This search addresses the share of Ti replaced by Zr at which TiN (rock salt) attains a transverse speed of sound of 4.932 km/s (tolerance 0.060 km/s), using UPET at the PET-OMAD-S level. No settings other than 0, 25, 50, 75 and 100 % were available for the calculations.

At 75 %, a value of 4.409 km/s is obtained.

Since the value is too low and its dependence on the setting is not yet known, a run at 50 % is added, giving 4.724 km/s.

A straight line through the last two runs reaches the target at about 33 %. The nearest available setting, 25 %, gives 4.952 km/s.

With this value, the target of 4.932 km/s is reached within the tolerance after three runs, and the search was stopped.